Calculations with PBE in Quantum ESPRESSO 7.5 are made for one candidate at a time to find which of 10 crystals of three elements has an effective electron mass of 0.15 mₑ to within 0.02 mₑ.

Table of minimum direct gaps for all candidates, taken from earlier calculations:

```
candidate  structure  minimum direct gap (eV)
CaSnSe2         R-3m                      1.0
Zn4HgS5          R3m                      0.9
Al2AsP         P-4m2                      1.5
Zr3HfS8           P1                      1.0
CsTlI2         P-3m1                      3.0
AlInO3           R-3                      2.6
CsGeI3        P4/mbm                      0.6
CuAgBr2         P3m1                      0.4
Sc5In2N7        C2/m                      1.0
Pb2B2O5          P-1                      2.9
```

In earlier results for crystals of three elements, minimum direct gaps and effective electron masses mostly moved in the same direction: a larger minimum direct gap, a larger effective electron mass. This trend guides the selection here. The first candidate is Zr3HfS8. Its effective electron mass comes out as 0.66 mₑ. This is too high, so a crystal with a smaller minimum direct gap is next: CuAgBr2, with 0.4 eV. It gives 0.14 mₑ. The value agrees with 0.15 mₑ within tolerance, which identifies this crystal as the one being searched for.